# Search over biaxial strain in the (001) plane for a target volume per atom of LaIrGe3 (I4mm)

The target is a volume per atom of 20.07 Å³ for LaIrGe3 (I4mm), with a tolerance of 0.03 Å³. The setting varied is biaxial strain in the (001) plane, and each point is calculated with MACE-MPA-0 in MACE. Only -1, 0, +1 and +2 % can be used as settings for the runs.

Starting from 0 % gives 20.31 Å³. Because stretching a crystal usually gives it more volume, a value that is too high points to -1 % as the next setting. That run gives 20.07 Å³. With the result this close to 20.07 Å³, within the tolerance, no further runs are needed. The search took two runs.